The question here is which of 10 films with (11-20) faces has an ionisation energy of 5.22 eV, within 0.10 eV, where the ionisation energy is calculated with optB88-vdW in CP2K one candidate at a time. We start from the band gap of each candidate, which earlier calculations provide, as shown in the following table.

\begin{tabular}{lrrr}
\hline
candidate & crystal structure & film & band gap (eV) \\
\hline
Y2ScAlO6(11-20) & – & 8 Å, O at the surface & 3.6 \\
ZnSiN2(11-20) & P3m1 & 7.6 Å & 1.0 \\
AlGaAsN(11-20) & P3m1 & 5.4 Å & 0.4 \\
Hf2CN4(11-20) & P-3m1 & 7.0 Å & 2.1 \\
Si2GeC(11-20) & P6\_3mc & 6.9 Å & 0.5 \\
Li2ClF(11-20) & P3m1 & 7.1 Å & 5.5 \\
Y6Sc3Al3Se4O14(11-20) & – & 8 Å, Se at the surface & 2.4 \\
SnPbSe2(11-20) & R-3m & 4.3 Å & 1.3 \\
RbLaS2(11-20) & R-3m & 8.5 Å & 2.4 \\
Y6Sc3Al3S4O14(11-20) & – & 8 Å, S at the surface & 3.0 \\
\hline
\end{tabular}

The choice is guided by a pattern seen in earlier results for films with (11-20) faces: a larger band gap mostly comes with a higher ionisation energy.

For SnPbSe2(11-20), the first candidate, the calculation yields 4.84 eV.

Because the result is too low, we choose Hf2CN4(11-20) next, whose band gap of 2.1 eV is larger. Its value is 5.25 eV.

For Hf2CN4(11-20) we obtain 5.25 eV, close enough to 5.22 eV, and the search stops after two runs.